**Crystals that contain zirconium screened for band gap**

Among 9 crystals that contain zirconium, I searched for one with a band gap of 3.53 eV, within 0.10 eV. The calculations used PBE in Quantum ESPRESSO, one candidate per run. The mean nearest-neighbour distance of every candidate is already known from earlier calculations. I have listed them below.

| candidate | mean nearest-neighbour distance (Å) |
|---|---|
| Zr2AlC (P6_3/mmc) | 2.487 |
| Na4ZrCO6 (C2) | 1.832 |
| Zr2Co2SbAs (R3m) | 2.531 |
| ZrTe (WC type) | 2.933 |
| MgZrO3 (I4/mcm) | 2.123 |
| Sr2ZrSnO6 (Fm-3m) | 2.236 |
| BaZr2PbO6 (I-42m) | 2.243 |
| ZrCdCu2 (Heusler) | 2.773 |
| Zr2TiPb3O9 (Cm) | 2.077 |

The choice was guided by earlier results for crystals that contain zirconium. In those, a larger mean nearest-neighbour distance mostly came with a smaller band gap.

I started with Zr2Co2SbAs, which gives 1.07 eV.

Too low, so I picked Zr2TiPb3O9, whose mean nearest-neighbour distance is smaller at 2.077 Å. Its result is 2.91 eV.

From the last two runs, a linear estimate gives a mean nearest-neighbour distance of roughly 1.924 Å. Na4ZrCO6 has 1.832 Å, the nearest of those left. The result is 3.51 eV.

That matches the target of 3.53 eV. The search ends with this crystal, after three runs.